### Screening crystals that contain vanadium for a crystal with a given formation energy

Which of 13 crystals that contain vanadium has a formation energy of -1.915 eV/atom, within 0.100 eV/atom? We answer this by calculating candidates one by one with PBEsol in ABINIT. The mean atomic mass of each candidate is already known and is listed below.

| candidate | structure | mean atomic mass (u) |
|---|---|---|
| VAs | NiAs type | 62.9 |
| Ti3VSi3Ge | Pm | 43.9 |
| TaVSe5 | I4mm | 89.5 |
| Li2VSbO6 | R-3 | 28.3 |
| MgV2O6 | Amm2 | 24.7 |
| VCu3S4 | P-43m | 46.2 |
| VS | Pnma | 41.5 |
| NbVO4 | Cm | 34.6 |
| VSiC2 | P3m1 | 25.8 |
| TiVMoN3 | P3m1 | 39.5 |
| TiVO4 | P-42_1m | 27.1 |
| V2AlC | P6_3/mmc | 35.2 |
| TiNbVMoSi4 | Pmm2 | 50.0 |

Since earlier results for crystals that contain vanadium show that a higher mean atomic mass mostly goes with a higher formation energy, this trend serves as a guide in the search.

The first candidate is VCu3S4, and its formation energy comes out as -0.630 eV/atom. The result is too high. Following the rule of thumb, we pick MgV2O6, which has a lower mean atomic mass of 24.7 u, and obtain -2.456 eV/atom. A straight line through the last two results puts the target at a mean atomic mass of about 31.1 u. Of the remaining candidates, Li2VSbO6 comes nearest with 28.3 u, and it gives -1.964 eV/atom. The result agrees with -1.915 eV/atom within the tolerance, so this is the crystal that was sought.